The task is to find a volume per atom of 26.51 Å³, within 0.50 Å³, among 14 crystals that contain cadmium. Candidates are calculated one at a time using SevenNet-l3i5 in SevenNet 0.13.0.

For every candidate, the mean atomic mass is known beforehand and given below.

| candidate | mean atomic mass (u) |
|---|---|
| Zn3Cd2O5 (Imm2) | 50.10 |
| MgZnCd2Hg2O6 (Cm) | 67.64 |
| Zn4CdSe5 (I-4m2) | 76.88 |
| CdSi2SnO6 (C2/c) | 38.33 |
| Zn3CdHgSe5 (Imm2) | 90.40 |
| MgCdS2 (P3m1) | 50.21 |
| BeCdSeS (Pmm2) | 58.11 |
| MgCd4O5 (Cm) | 55.39 |
| Cd2TeSe (R-3m) | 107.85 |
| Cd2ClOF (Cmme) | 59.05 |
| Ba2Sr3CdO6 (Pmm2) | 62.16 |
| ZnCd3 (Cu3Au type) | 100.65 |
| ZnCdSi2As4 (I-4) | 66.71 |
| HfCdO3 (R32) | 67.78 |

Candidates are chosen using a trend seen in earlier results for crystals that contain cadmium. Those with a higher mean atomic mass mostly show a larger volume per atom.

The calculation for Zn4CdSe5, the first candidate, yields a volume per atom of 24.82 Å³.

Since the value is below the target, we turn to Zn3CdHgSe5, with a higher mean atomic mass of 90.40 u. It returns 26.21 Å³.

This is within the tolerance, so this crystal is the one sought.